**Finding the strain along [001] under uniaxial stress that gives Al2SiO5 (P-1) a chosen minimum direct gap**

What strain along [001] under uniaxial stress brings the minimum direct gap of Al2SiO5 (P-1) to 5.44 eV? We accept anything within 0.01 eV and find it with PBE calculations in VASP. The settings we can run are 0, +1, +2 and +3 %, and those are the only ones available to us.

The first run is at 0 %, and it gives 5.50 eV. Starting at the edge of the available settings gave a value above what we want. Nothing lies past that edge, so the search can only continue inward, with +2 %. That run gives 5.38 eV.

From the last two runs, a linear estimate says about +1.0 %. We go to +1 %, as close as we can get, and the result is 5.44 eV. That falls within the tolerance, so we are done.